The aim is the pressure at which TiMoN2 (R-3m) has a lattice parameter a of 2.974 Å, within 0.002 Å. Runs with PET-OMAD-S in UPET 0.3.1 are used to find it. The available settings are limited to 0, 3, 6 and 12 GPa.

Starting at 0 GPa gives a value of 2.986 Å. So far the value was too high. The next setting, 6 GPa, lies on the side indicated by the fact that pressure usually shortens the lattice parameters. Its result was 2.969 Å.

A linear estimate from the last two results puts the target near 4.2 GPa. The closest setting is 3 GPa, which gives 2.977 Å. No available setting meets the target of 2.974 Å. The results for the neighbouring settings 3 GPa and 6 GPa bracket it, but both lie outside the tolerance. 3 GPa comes closest, at 2.977 Å. A straight line between the two results crosses the target near 4.1 GPa.

The table below lists all runs described above, in the order in which they were made.

```
pressure (GPa)  a (Å)
0               2.986
6               2.969
3               2.977
```